Which of 12 crystals that contain tantalum has a formation energy of −0.44 eV/atom within 0.05 eV/atom? The formation energy is calculated with SCAN in VASP, one candidate at a time.

Earlier calculations give the following values of mean nearest-neighbour distance for the candidates.

```json
[
  {"candidate": "TaNb4VN6", "structure": "P-6", "mean nearest-neighbour distance (Å)": 2.0687},
  {"candidate": "TaNb2N3", "structure": "R32", "mean nearest-neighbour distance (Å)": 2.2270},
  {"candidate": "TaW4", "structure": "R-3m", "mean nearest-neighbour distance (Å)": 2.7204},
  {"candidate": "LiTaNbHO6", "structure": "R3", "mean nearest-neighbour distance (Å)": 1.7481},
  {"candidate": "TaC", "structure": "WC type", "mean nearest-neighbour distance (Å)": 2.2582},
  {"candidate": "TaNbTe8", "structure": "P422", "mean nearest-neighbour distance (Å)": 2.8712},
  {"candidate": "TiTaSi2", "structure": "Pmmm", "mean nearest-neighbour distance (Å)": 2.5793},
  {"candidate": "Ti2TaAl6", "structure": "C222", "mean nearest-neighbour distance (Å)": 2.6996},
  {"candidate": "TaAg", "structure": "Cmmm", "mean nearest-neighbour distance (Å)": 2.7153},
  {"candidate": "Ta2SiC", "structure": "Pmm2", "mean nearest-neighbour distance (Å)": 2.3437},
  {"candidate": "ZrTaMoSi6", "structure": "P2", "mean nearest-neighbour distance (Å)": 2.5518},
  {"candidate": "TaNb3N4", "structure": "Pmm2", "mean nearest-neighbour distance (Å)": 2.2237}
]
```

Among crystals that contain tantalum, a larger mean nearest-neighbour distance has mostly gone with a higher formation energy in earlier results. The choice is guided by this.

1. TaNbTe8 comes first and gives −0.29 eV/atom.
2. A smaller mean nearest-neighbour distance should lower the result, so TaW4 (2.7204 Å) is calculated next, giving −0.08 eV/atom.
3. Contrary to the rule of thumb, the result moved away from the target with TaW4. Factors other than the mean nearest-neighbour distance play a role, and we go on. Being too high, the result calls for a smaller mean nearest-neighbour distance. TiTaSi2, with 2.5793 Å, gives −0.37 eV/atom.
4. The straight line through the last two results reaches the target near a mean nearest-neighbour distance of 2.5452 Å. The nearest candidate left is ZrTaMoSi6 (2.5518 Å), with −0.42 eV/atom.

This crystal matches the target of −0.44 eV/atom within tolerance and is the one sought, found after four runs.